This search looks for the biaxial strain in the (0001) plane that brings the density of Y2Sc3N5 (R-3m) to 5.061 g/cm³, to within 0.006 g/cm³, using PET-OMat-S+D3(BJ) in UPET. Runs are available at -0.5, 0, +0.5 and +1 % and at no other settings.

The search begins at 0 %, where the result is 5.097 g/cm³. So far the result is too high. Physics offers a guide here: stretching a crystal usually lowers its density. Following that hint, the next run uses +0.5 % and yields 5.058 g/cm³.

This result is close enough to the target of 5.061 g/cm³, and the search stops. An interpolation between the runs puts the point of exactly 5.061 g/cm³ at roughly +0.462 %.